Screening crystals that contain oxygen for a target minimum direct gap

The task is to find a crystal with a minimum direct gap of 4.525 eV among 12 crystals that contain oxygen. A result within 0.100 eV counts. We run HSE06@PBE in GPAW 26.7.0, one candidate at a time. The crystal structures were relaxed beforehand, with PBE. We already know the mean atomic mass for every candidate. Here it is:

```
candidate   structure  mean atomic mass (u)
Ba3MgNb2O9      P-3m1                    51
NbPbAsO6         P312                    52
CsSbH2O4         P2_1                    40
ZrSnO4         Pmn2_1                    46
TaPb2BiO6         R-3                    90
HfO2             Pnma                    70
BaSrZrHfO6        I-4                    59
CdMoSnO6         P312                    47
LaAlO3           R-3c                    43
Li2CO3         P6_3/m                    12
BaZrAl2O6         R32                    38
Pb2Bi2O5       P2_1/c                   101
```

Here a rule from crystals that contain oxygen helps. As the mean atomic mass goes up, the minimum direct gap mostly goes down in these crystals. We choose accordingly.

First up: ZrSnO4. We get a minimum direct gap of 3.726 eV. Since the value is too low, a crystal with a lower mean atomic mass is chosen next. This is BaZrAl2O6, with 38 u, and it gives 5.005 eV. Draw a straight line through the last two results. It puts the target at a mean atomic mass of about 41 u. Of the candidates left, CsSbH2O4 comes nearest, at 40 u. It gives 4.582 eV. This crystal meets the target, 4.525 eV, and we stop after three runs.